Calculations with r2SCAN, run in the unnamed plane-wave code, were used to find the share of Si replaced by B that brings the lattice parameter a of Si3C (Imm2) to 3.2615 Å, allowing a deviation of 0.0070 Å. For this question the available runs cover 0, 1.85, 3.33 and 8.33 % only.

The first run, at 1.85 %, gives 3.3661 Å. The value is too high so far, and with a single data point the direction is not yet known. The second run, at 8.33 %, comes out at 3.2596 Å. This result lies within the tolerance, and the search ends. Exactly 3.2615 Å would correspond, by interpolation between the runs, to about 8.21 %.